# Finding the biaxial strain in the (0001) plane that gives AlBN2 (P3m1) a chosen band gap

This section looks for the biaxial strain in the (0001) plane that gives AlBN2 (P3m1) a band gap of 4.62 eV, allowing a tolerance of 0.03 eV. The calculations were carried out with r2SCAN in Quantum ESPRESSO. Prior to the calculations reported here, each structure was relaxed with PBEsol. For this part of the report, the only settings that could be modelled were -3.6, -2.4, -1.2 and 0 %.

Starting at 0 % gives a value of 4.80 eV.

The first run used the setting at one end of the available range, and the value it gave was too high. This meant that only the settings on one side of it were left to try, so the next run used -1.2 %, which gave 4.62 eV.

As this falls within the tolerance, no further runs were needed.